Here the question is which of 14 crystals that contain nitrogen reaches a minimum direct gap of 4.225 eV, within 0.100 eV. We answer it by calculating one candidate after another with r2SCAN in the unnamed plane-wave code. The crystal structures rest on a relaxation with rVV10, carried out before the present calculations.

The table below lists the mean atomic mass of each candidate, which is already known.

```
candidate         mean atomic mass (u)
AlBN2 (Amm2)                     16.45
AlBN2 (C2/m)                     16.45
GaB3P2N2 (Pmm2)                  24.01
AlN (P6_3/mmc)                   20.49
B2PN (C2/m)                      16.65
AlB2N3 (R32)                     15.10
BN (P6_3/mmc)                    12.41
AlB3As2N2 (Pmm2)                 29.66
AlB2N3 (Amm2)                    15.10
GaN (P6_3/mmc)                   41.87
Al2PN (P-6m2)                    24.74
B2PN (P-6m2)                     16.65
AlBN2 (P3m1)                     16.45
InBN2 (C2/m)                     38.41
```

For crystals that contain nitrogen, earlier results link a higher mean atomic mass to a smaller minimum direct gap in most cases, and the search relies on this link.

First in line is AlB3As2N2, with a calculated minimum direct gap of 1.287 eV.

Since the value is too low, the search moves to BN, whose mean atomic mass is lower at 12.41 u. Its result is 4.157 eV.

This meets the target of 4.225 eV, so this crystal is the one sought.